Target: a volume per atom of 9.929 Å³ for Mg2TiSiO6 (R3), within 0.010 Å³. The setting to vary is the strain along [0001] under uniaxial stress. All runs use MACE-MPA-0 in MACE. Settings are fixed in advance. They are 0, +1, +2 and +3 %, and runs are possible at these only.

The first run is at +1 %. It gives 9.862 Å³. So far the result is too low. Since stretching a crystal usually gives it more volume, the search moves to +3 %. That run gives 10.003 Å³. The last two runs define a straight line. It meets the target near +2.0 %. The run is made at +2 %, the nearest setting, and gives 9.932 Å³. This is within the tolerance. The search ends.